This search goes through 13 crystals of space group I4/mmm to find one with a formation energy of -1.072 eV/atom, within 0.100 eV/atom. The formation energy is calculated for one candidate at a time, using PBEsol in GPAW. We start from the mean nearest-neighbour distance of the candidates, which earlier calculations have already provided.

| candidate | mean nearest-neighbour distance (Å) |
|---|---|
| Rb2MnF4 | 2.295 |
| InCo2Ni | 2.591 |
| Ba3SeO2 | 2.700 |
| NiCu2Ag | 2.585 |
| K2NiF4 | 2.172 |
| Ga2Cu2Se3S | 2.549 |
| In3Ag | 3.153 |
| CeCu2Ge2 | 2.565 |
| SiO2 | 1.619 |
| AuSn3 | 3.185 |
| LaFe2P2 | 2.376 |
| LuAu2B2C | 1.949 |
| NiAgRu2 | 2.590 |

In earlier results for crystals of space group I4/mmm, the crystals with a higher formation energy were mostly the ones with a larger mean nearest-neighbour distance, so we use the mean nearest-neighbour distance to guide the search.

The first candidate is In3Ag, and its formation energy comes out as 0.045 eV/atom. That is too high, so we pick a crystal with a smaller mean nearest-neighbour distance next: InCo2Ni, whose mean nearest-neighbour distance is 2.591 Å. It gives 0.121 eV/atom. For InCo2Ni, the value went the wrong way despite the rule of thumb. Clearly the mean nearest-neighbour distance does not tell the whole story, but we keep going. To bring the value down, we choose a crystal with a smaller mean nearest-neighbour distance, namely K2NiF4 (2.172 Å). The result is -2.315 eV/atom. A straight line through the last two results puts the target at a mean nearest-neighbour distance of about 2.386 Å. Of the candidates left, LaFe2P2 comes nearest (2.376 Å), and it gives -1.070 eV/atom. This is close enough to the target of -1.072 eV/atom, so the search ends with this crystal after four runs.